Using r2SCAN in GPAW, we calculate the density of 11 crystals that contain tellurium one at a time until one reaches 8.627 g/cm³, within 0.100 g/cm³. The mean atomic mass is already known for every candidate and is listed below:

| candidate | mean atomic mass (u) |
|---|---|
| ZnGeTe2 (P4/mmm) | 98.3 |
| Zn6Te5S (P31m) | 88.5 |
| HgTe (P6_422) | 164.1 |
| HgPbTe2 (R-3m) | 165.7 |
| GaAgTe2 (P-4m2) | 108.2 |
| Li2HgSiTeSe3 (Cc) | 75.9 |
| NaIn2CuTe2Se2 (C2) | 91.2 |
| V3Ag2TeS6 (P-62m) | 57.4 |
| AgTe3 (Im-3m) | 122.7 |
| CdAu2GeTe4 (I-42m) | 136.2 |
| MgPbTeSe (R3m) | 109.5 |

For crystals that contain tellurium, earlier results indicate that the mean atomic mass and the density mostly rise together, with a higher mean atomic mass going with a higher density. We let this guide the search. Li2HgSiTeSe3 is calculated first, and its density is 4.827 g/cm³. The value is too low. A higher mean atomic mass should help, so we take HgPbTe2, whose mean atomic mass is 165.7 u, and obtain 8.782 g/cm³. The linear estimate from the last two results is a mean atomic mass of roughly 162.2 u. Among those left, HgTe, at 164.1 u, is nearest, and its calculation gives 8.583 g/cm³. This crystal satisfies the target of 8.627 g/cm³, which ends the search.